The shear modulus of crystals that contain magnesium: a targeted search

This protocol describes a search through 12 crystals that contain magnesium for a shear modulus of 61.6 GPa, within 2.0 GPa. The candidates are calculated one by one with VASP at the PBEsol level. Earlier calculations already give the mean nearest-neighbour distance for every candidate. These values are collected in the following table.

```
candidate            structure  mean nearest-neighbour distance (Å)
MgZn2CdSe2S2                P2                                2.409
Mg3ZnGe2O8               P-3m1                                1.854
Mg2Cd2TeS3                 R3m                                2.509
Mg3Hg2Se5                I-4m2                                2.598
MgAs3P                      Pc                                2.403
LiMgF3        cubic perovskite                                2.091
LiMgBi                  P4/nmm                                2.883
Mg3CdS4                  P-43m                                2.455
MgCo3C                   Pm-3m                                2.019
Mg2Pd             antifluorite                                2.706
MgZn2CdO4               I4/mmm                                2.130
MgPb2SeS2               I4/mmm                                2.718
```

Previous results for crystals that contain magnesium suggest a rule we can use here: a larger mean nearest-neighbour distance mostly comes with a lower shear modulus. We pick candidates accordingly. We begin with MgPb2SeS2. Result: 21.4 GPa. We are below the target and go to a smaller mean nearest-neighbour distance: the calculation for MgZn2CdSe2S2, with a mean nearest-neighbour distance of 2.409 Å, yields 22.1 GPa. That is too low, so a crystal with a smaller mean nearest-neighbour distance is next: MgCo3C, with a mean nearest-neighbour distance of 2.019 Å. It gives 125.3 GPa. Too high. The next candidate should have a larger mean nearest-neighbour distance, so we take MgAs3P, whose mean nearest-neighbour distance is 2.403 Å. Result: 28.1 GPa. The result is below the target. We therefore choose a candidate with a smaller mean nearest-neighbour distance, namely LiMgF3 (2.091 Å), and obtain 42.8 GPa. After five runs, the search comes to an end without finding the crystal. With a target of 61.6 GPa, the results and the guiding rule narrow the mean nearest-neighbour distance to the range from 2.019 Å to 2.091 Å. None of the candidates not yet computed lies inside it. The result closest to the target was that of LiMgF3, at 42.8 GPa.